Reaching a target density in Ga2In2Se3S (P3m1) by adjusting the biaxial strain in the (0001) plane

Which biaxial strain in the (0001) plane gives Ga2In2Se3S (P3m1) a density of 5.005 g/cm³, within 0.020 g/cm³? Calculations with PBE+D3(BJ), carried out in GPAW, settle this. Calculations are available only at -2.4, -1.2, 0, +1.2 and +2.4 %.

At 0 %, the first calculation gives 5.077 g/cm³.

So far the value is too high. The relevant fact is that stretching a crystal usually lowers its density. Accordingly, +1.2 % is tried next. Its result is 4.994 g/cm³.

This result is within the tolerance. No further run is needed.